The formation energy is to be calculated with PBE+D3(BJ) in VASP, one crystal at a time, until one of 13 crystals that contain bismuth is found with a value of -0.497 eV/atom, within 0.040 eV/atom.

Before the search starts, the volume per atom of the candidates is already available from earlier calculations. The values are collected here.

| candidate | structure | volume per atom (Å³) |
|---|---|---|
| Bi7AsSe4 | P3m1 | 29.1 |
| BiSbTeSe2 | P2/m | 29.0 |
| SnBiF | P3m1 | 21.7 |
| InBi2SbSe6 | R3m | 26.9 |
| LiBiSO | P4/nmm | 16.0 |
| BiI | zinc blende | 51.3 |
| GeSnBi4Te8 | Cm | 32.5 |
| TaBiSe2S2 | Cm | 24.0 |
| TiIn2Bi2As | P-6m2 | 32.9 |
| BiSbPI | P3m1 | 28.9 |
| Sc2Bi2Te3S3 | Cm | 26.9 |
| LuIn2Bi2As | P-6m2 | 36.1 |
| HgBiO2 | P6_3/mmc | 19.7 |

Earlier results for crystals that contain bismuth show that those with a larger volume per atom mostly have a higher formation energy. This guides the choice of the next candidate. The first candidate is TiIn2Bi2As, with a formation energy of 0.196 eV/atom. Since the value is too high, the next crystal should have a smaller volume per atom. The choice is HgBiO2, at 19.7 Å³, and it yields -0.647 eV/atom. Joining the last two results by a straight line gives a volume per atom of roughly 22.0 Å³ for the target. The nearest candidate left is SnBiF (21.7 Å³), and it gives -0.834 eV/atom. SnBiF takes the value further from the target, not closer, which shows that the volume per atom is only part of the picture. The search carries on. Since the value is too low, the next crystal should have a larger volume per atom. The choice is BiSbTeSe2, at 29.0 Å³, and it yields -0.254 eV/atom. The value is too high, so the search turns to a smaller volume per atom: TaBiSe2S2, at 24.0 Å³, gives -0.516 eV/atom. This value satisfies the tolerance, and the search among the crystals stops with this one.